At which pressure does the density of ScTaO4 (P-4m2) reach 8.012 g/cm³, within 0.008 g/cm³? Calculations with LDA in VASP answer this. Only the settings 0, 1.5, 3 and 4.5 GPa are available for calculation.

We start at 1.5 GPa and obtain 7.964 g/cm³. The value so far is too low. Since pressure raises the density, the next run moves to 4.5 GPa, which gives 8.069 g/cm³. Drawing a straight line through the two latest points puts the target near 2.9 GPa. At 3 GPa, the nearest setting we can use, the value is 8.017 g/cm³. That is within the tolerance, so the search stops here.